To find a formation energy of −0.441 eV/atom, within 0.040 eV/atom, among 12 crystals of space group C222, I ran PBE calculations in GPAW for one candidate after another. The volume per atom of each candidate is known from earlier calculations and is listed below.

```
candidate,volume per atom (Å³)
AuHgGe8,20.473
TiTa2Si6,14.544
Hf2TiWSi8,15.062
Si2CO6,11.919
HfTi2VSi4Ge4,15.328
AuHgPb8,30.941
CuPdSn8,24.660
Sn2Se6C,34.904
HfSi4Ge6Sn,24.393
ZrTa2Si6,15.283
Ta2WSi6,14.354
Mg3Te2Se,28.065
```

Among crystals of space group C222, a larger volume per atom has generally gone together with a higher formation energy in earlier results. The selection here is guided accordingly.

The first candidate is ZrTa2Si6, with a calculated formation energy of −0.507 eV/atom. Too low, so AuHgGe8 was next, as its volume per atom of 20.473 Å³ is larger. The result was 0.223 eV/atom. A linear estimate from the last two results points to a volume per atom near 15.752 Å³. The closest remaining candidate is HfTi2VSi4Ge4, at 15.328 Å³, which gives −0.405 eV/atom. This crystal is accordingly the one that was being looked for, and no further candidates need to be examined.